The question is which pressure gives ZrHfGe2Se8 (C222) a density of 5.738 g/cm³, to within 0.100 g/cm³. I answered it with PBEsol calculations in VASP. Runs are only available at 0, 1, 2 and 4 GPa.

Starting at 0 GPa: 5.335 g/cm³. The value is too low, and since pressure raises the density, the next run uses 1 GPa. It gives 5.437 g/cm³.

The last two runs, joined by a straight line, put the target near 4.0 GPa. The closest available, 4 GPa, gives 6.689 g/cm³. A straight line through the last two runs reaches the target at about 1.7 GPa. The nearest available setting is 2 GPa, which gives 6.099 g/cm³. The target of 5.738 g/cm³ lies between the results for 1 GPa and 2 GPa, which are adjacent settings, yet neither is within the tolerance. 1 GPa comes closest at 5.437 g/cm³. Linear interpolation puts the crossing near 1.5 GPa.